Problem: at which biaxial strain in its plane does the mean nearest-neighbour distance of TaTeS (single layer) reach 2.617 Å, within 0.001 Å? We answer this with PBE calculations in VASP. Calculations are available only at the following settings: 0, +1, +2 and +4 %.

We begin at +2 % and obtain 2.603 Å. The value so far is too low. Because stretching a crystal usually moves its atoms apart, the next setting should lie on the side this indicates, so we try +4 %. It gives 2.617 Å. This is within the tolerance, so the search ends.